Which of 14 crystals that contain selenium has a minimum direct gap of 0.23 eV, within 0.05 eV? This was determined by calculating the minimum direct gap of one candidate at a time in SIESTA with vdW-DF2. Structural relaxation was done separately with PBE+D3(BJ), and the relaxed structures were used as input.

For each candidate, the mean atomic mass is already available:

<table>
<tr><th>candidate</th><th>structure</th><th>mean atomic mass (u)</th></tr>
<tr><td>GaSe</td><td>P6_3mc</td><td>74.3</td></tr>
<tr><td>Al2Tl2Se3S</td><td>P3m1</td><td>91.5</td></tr>
<tr><td>BiSb3Te3Se3</td><td>R3m</td><td>119.4</td></tr>
<tr><td>WMoSe2S2</td><td>P3m1</td><td>83.6</td></tr>
<tr><td>Ga2SeS</td><td>P-3m1</td><td>62.6</td></tr>
<tr><td>Ga2TeSe</td><td>R3m</td><td>86.5</td></tr>
<tr><td>InSe</td><td>P-6m2</td><td>96.9</td></tr>
<tr><td>Sn4Se5S3</td><td>Cm</td><td>80.5</td></tr>
<tr><td>MoSeS</td><td>Imm2</td><td>69.0</td></tr>
<tr><td>ZnPbSeS</td><td>P3m1</td><td>95.9</td></tr>
<tr><td>Ga4TeSeS2</td><td>P3m1</td><td>68.7</td></tr>
<tr><td>MoSeS</td><td>Cm</td><td>69.0</td></tr>
<tr><td>GaInSeS</td><td>Cm</td><td>73.9</td></tr>
<tr><td>In3Se2S</td><td>Cm</td><td>89.1</td></tr>
</table>

For crystals that contain selenium, earlier results show that a higher mean atomic mass mostly goes with a smaller minimum direct gap. This was used to guide the choice. Starting with In3Se2S, a value of 0.37 eV is found. The value is too high. A candidate with a higher mean atomic mass, ZnPbSeS at 95.9 u, was calculated next and yields 0.34 eV. This is too high, so a crystal with a higher mean atomic mass is taken next: InSe, with a mean atomic mass of 96.9 u. It gives 0.20 eV. This crystal is thus the one that was sought, found after three runs.